Among 15 crystals of space group P3m1, a crystal with an effective electron mass of 0.27 mₑ within 0.04 mₑ is sought. The effective electron mass is obtained for one candidate after another from PBE calculations in CP2K 2026.2. Structural relaxation was carried out in advance with PBEsol, not with the method used for the values reported here.

The table below lists the band gap of each candidate, as known from earlier calculations.

| candidate | band gap (eV) |
|---|---|
| Al3GaB2N6 | 3.589 |
| Hf3SnO8 | 4.034 |
| Al7GaN8 | 3.513 |
| LaY3O6 | 4.067 |
| TiSi2SnO8 | 3.494 |
| Y3AlIn2N6 | 1.087 |
| Sc6AlGaN8 | 0.910 |
| AlGa2In3N6 | 0.505 |
| MgZnSe2 | 1.628 |
| ScAlGa2N4 | 2.637 |
| ScBi3O6 | 1.478 |
| ZrSi2SnO8 | 3.103 |
| HfSi2SnO8 | 2.960 |
| YScAlN3 | 0.315 |
| YScN2 | 1.297 |

Within crystals of space group P3m1, earlier results show a larger effective electron mass for most of those with a larger band gap. This serves as a guide in choosing among the candidates.

Starting with Sc6AlGaN8, the calculation yields an effective electron mass of 0.54 mₑ. To lower the result, the next crystal has a smaller band gap: YScAlN3, at 0.315 eV. Its calculation gives 0.28 mₑ. This crystal meets the target of 0.27 mₑ within the tolerance and is the one sought.